Finding the biaxial strain in the (0001) plane that gives ZnS (P3m1) a chosen mean nearest-neighbour distance

Using Stillinger-Weber in LAMMPS, we search for the biaxial strain in the (0001) plane at which the mean nearest-neighbour distance of ZnS (P3m1) equals 2.321 Å, give or take 0.001 Å. Calculations are available only at -3.6, -2.4, -1.2 and 0 %, so the answer has to be one of these settings.

We begin at 0 % and obtain 2.341 Å. Because stretching a crystal usually moves its atoms apart and the current value is too high, the search moves to −2.4 %. The result there is 2.321 Å. We have thus reached 2.321 Å within the tolerance, and the search finishes here.